## Ti3VO8 (C2/m): strain along [010] under uniaxial stress needed for a given volume per atom

At which strain along [010] under uniaxial stress does the volume per atom of Ti3VO8 (C2/m) reach 10.22 Å³, within 0.01 Å³? PBEsol calculations in Quantum ESPRESSO answer this. Calculations are available only at -1.5, 0, +1.5 and +3 %.

A first calculation at 0 % yields 10.13 Å³. The last result is too low. As stretching a crystal usually gives it more volume, the next candidate is +1.5 %, whose run gives 10.18 Å³.

By linear estimate from the last two runs, the target lies near +2.7 %. The run at +3 %, the closest setting available, gives 10.22 Å³. This satisfies the tolerance. No more settings are tried.

All runs described above are listed below in the order in which they were made.

```
strain (%),volume per atom (Å³)
0,10.13
1.5,10.18
3,10.22
```